The question here is the pressure at which the minimum direct gap of Si (P6_3/mmc) comes to 1.05 eV, within 0.01 eV. It is answered by calculations with PBE in VASP. Calculations can be done at 0, 2, 4 and 8 GPa and at no other setting.

The first run, at 0 GPa, gives 1.00 eV. A value that is too low at the outermost setting leaves a single direction open. The search therefore continues with 2 GPa and obtains 1.05 eV. The search ends here, after two runs: 2 GPa gives 1.05 eV, close enough to 1.05 eV.